## Finding a target band gap among crystals of space group I-4 that contain nitrogen

Which of these 12 crystals of space group I-4 that contain nitrogen reaches a band gap of 1.74 eV, to within 0.10 eV? Candidates were calculated one by one, PBE in VASP. The formation energy of each candidate is known from earlier calculations:

```
candidate,formation energy (eV/atom)
NaAlSi2N4,-0.95
GeSn5N8,0.31
Al2GaInN4,-0.76
AlCuSi2N4,-0.91
Mg2SiSnN4,-0.73
AlAgSi2N4,-0.75
MgSi2GeN4,-0.63
Si5PbN8,-0.53
Si5GeN8,-0.83
ZrSi5N8,-0.95
Hf5SiN8,-1.38
SiC5N8,0.45
```

Earlier results for crystals of space group I-4 that contain nitrogen show that those with a higher formation energy mostly have a smaller band gap. That guides the choice here. The first run, for GeSn5N8, gives 0.24 eV. Too low, so next a crystal with a lower formation energy: MgSi2GeN4 (−0.63 eV/atom), which gives 0.00 eV. For MgSi2GeN4 the value moved away from the target. The tendency with formation energy does not hold here. Since the value is too low, a lower formation energy is needed. Hf5SiN8, with −1.38 eV/atom, gives 1.80 eV. This crystal meets the target within the tolerance. Total: three runs.